**Screening of lead-doped crystals for a specified maximum gap near the Fermi level**

To determine which of 11 lead-doped crystals has a maximum gap near the Fermi level of 0.9 eV (tolerance 0.1 eV), successive r2SCAN calculations were performed in GPAW, one candidate at a time. Prior calculations have established the distance to the site's neighbours of all the candidates, and we summarise them as follows.

| candidate | crystal structure | defect | mean distance to neighbours (Å) |
|---|---|---|---|
| AlGa2InAs4 | Pm | Pb-doped, cell of 32 atoms | 2.7495 |
| Al4GaSb2As3 | Imm2 | Pb-doped, cell of 30 atoms | 2.8242 |
| AlGa2As3 | P3m1 | Pb-doped, cell of 24 atoms | 2.7218 |
| AlGa4As5 | I-4 | Pb-doped, cell of 40 atoms | 2.7289 |
| InAgS2 | I-42d | Pb-doped, cell of 32 atoms | 2.8304 |
| Rb2SnBr6 | Fm-3m | Pb-doped, cell of 36 atoms | 2.7085 |
| AlGaSbAs | R3m | Pb-doped, cell of 28 atoms | 2.8546 |
| Ba2TiSnO6 | Fm-3m | Pb-doped, cell of 40 atoms | 2.1435 |
| Na2PtH6 | Fm-3m | Pb-doped, cell of 36 atoms | 2.6789 |
| B6P | R-3m | Pb-doped, cell of 28 atoms | 2.1410 |
| NaHF2 | R-3m | Pb-doped, cell of 32 atoms | 2.6191 |

The selection relied on a trend seen in earlier results for lead-doped crystals, in which a larger distance to the site's neighbours usually accompanies a smaller maximum gap near the Fermi level.

1. The search started with Pb-doped AlGa2InAs4, yielding 0.4 eV.
2. To raise the value, a candidate with a smaller distance to the site's neighbours was selected. Pb-doped Na2PtH6, with 2.6789 Å, gave 2.8 eV.
3. A linear estimate based on the two latest results puts the target near a distance to the site's neighbours of 2.7348 Å. The nearest remaining candidate is Pb-doped AlGa4As5, with 2.7289 Å, which yielded 0.8 eV.

As the value lies within the tolerance, this is the crystal sought, found after three runs.